## Finding the strain along [110] under uniaxial stress that gives Ba2SnO4 (I4/mmm) the wanted band gap

I searched for the strain along [110] under uniaxial stress that gave Ba2SnO4 (I4/mmm) a band gap of 3.374 eV within 0.006 eV, calculating each setting with r2SCAN in the unnamed code. The calculations could only be run at -1, 0, +1 and +2 %.

My first run was at 0 %. It gave 3.451 eV. This was too high. With only one result I could not tell which way to move, so the second run was at +1 %, giving 3.413 eV. From a linear estimate based on the last two runs, the target lay at about +2.0 %. I used +2 %, the nearest setting available, and got 3.372 eV. That matched the target of 3.374 eV within the tolerance, so I stopped.